Locating the strain along [1-100] under uniaxial stress at which Al2Cu (CdI2 type) reached the desired volume per atom

In this section, the strain along [1-100] under uniaxial stress was sought at which the volume per atom of Al2Cu (CdI2 type) reached 14.296 Å³ to within 0.007 Å³. The runs were made with PET-MAD-S 1.6 in UPET 0.3.1. No settings other than 0, +0.5, +1 and +1.5 % could be used for the runs.

The value obtained in the first run, at +1 %, was 14.316 Å³. So far the result had been too high. It is known that stretching a crystal usually gives it more volume. The search therefore moved to 0 %, and this gave 14.245 Å³. A linear estimate from the last two runs placed the target near +0.72 %. The run was made at the nearest available setting, +0.5 %, and gave 14.280 Å³. No setting met the tolerance. The target of 14.296 Å³ fell between the results for the adjacent settings +0.5 % and +1 %, of which +0.5 % came closer with 14.280 Å³. Linear interpolation placed the target at about +0.72 %.